**AgBr (rock salt): locating the share of Ag replaced by K that yields a chosen lattice parameter a**

Target for this series: a lattice parameter a of 6.28 Å for AgBr (rock salt), within 0.04 Å, by adjusting the share of Ag replaced by K. Calculations are done with PET-OMAD-S in UPET. It should be recorded that runs were possible at 0, 25, 50, 75 and 100 % and at no other settings.

The first run, at 50 %, gave 6.07 Å. The value falls short of the target, and one run alone does not indicate the direction. A second run at 0 % gave 5.68 Å. A straight line through the last two runs reaches the target at about 77 %. The nearest available setting, 75 %, gave 6.30 Å. The result at 75 %, 6.30 Å, falls within the tolerance. The target of 6.28 Å was thus met after three runs.

The table below records each of these runs in the sequence in which it was performed.

```
share replaced (%)	a (Å)
50	6.07
0	5.68
75	6.30
```